Which of 13 crystals of space group P-6m2 has an elastic constant C44 of 69.8 GPa, within 6.0 GPa? The elastic constant C44 is calculated for one candidate at a time with PET-MAD-S 1.6 in UPET 0.3.1.

Each candidate's volume per atom is already available from earlier calculations, as shown here.

\begin{tabular}{lr}
\hline
candidate & volume per atom (Å³) \\
\hline
ZnCdSi & 18.799 \\
Al2CuSiN4 & 9.895 \\
NbRuGe & 15.443 \\
TaNb6C7 & 11.659 \\
La2Be3As4 & 24.166 \\
Sc2AgSiN4 & 12.446 \\
TaMoC2 & 10.977 \\
NbVPC & 12.398 \\
TiTaAl6 & 15.599 \\
TiTa2CN2 & 10.602 \\
WMo3N4 & 10.064 \\
LaPtSb & 25.527 \\
KTiPBr2 & 28.318 \\
\hline
\end{tabular}

Earlier calculations on crystals of space group P-6m2 show volumes per atom and elastic constants C44 mostly moving in opposite directions: a larger volume per atom tends to come with a lower elastic constant C44. The search relies on this.

We begin with LaPtSb. Its elastic constant C44 comes out as 32.3 GPa. This is too low, so the next candidate has a smaller volume per atom: La2Be3As4, at 24.166 Å³. It gives 17.6 GPa. The rule of thumb fails for La2Be3As4, whose result is further from the target. Since the volume per atom does not tell the whole story, the search continues. Since the value falls short of the target, we pick ZnCdSi, with a smaller volume per atom of 18.799 Å³. Its result is 4.9 GPa. Contrary to what its volume per atom suggests, the value for ZnCdSi moved away from the target. Factors other than the volume per atom matter, and the search goes on. Since the value falls short of the target, we pick Sc2AgSiN4, with a smaller volume per atom of 12.446 Å³. Its result is 72.2 GPa. That matches the target of 69.8 GPa, and the search among the crystals stops here.